Selecting among crystals of space group C2/m by volume per atom

Among 9 crystals of space group C2/m, the search looks for one with a volume per atom of 9.141 Å³, within 0.300 Å³. Each candidate is calculated separately with PBEsol in VASP 6.6.1. The mean atomic mass of each candidate is already known and is listed below.

```
candidate  mean atomic mass (u)
Bi4BrNO4                  99.38
HfSi2GeO8                 36.27
HfTi2MoO8                 41.51
Fe3S4                     42.25
VWGe4                     87.55
ZrZnO3                    40.92
HfW3O8                    71.50
Na6ZnSb2                  49.65
MgZnCdO3                  41.68
```

Earlier results for crystals of space group C2/m show that those with a higher mean atomic mass mostly have a larger volume per atom. The search uses this to choose the next candidate.

The first run, for HfTi2MoO8, yields a volume per atom of 11.055 Å³. With the value too high, HfSi2GeO8 follows, with a lower mean atomic mass of 36.27 u. It yields 9.340 Å³. With this value inside the tolerance, the crystal is the one sought, and the workflow finishes after two runs.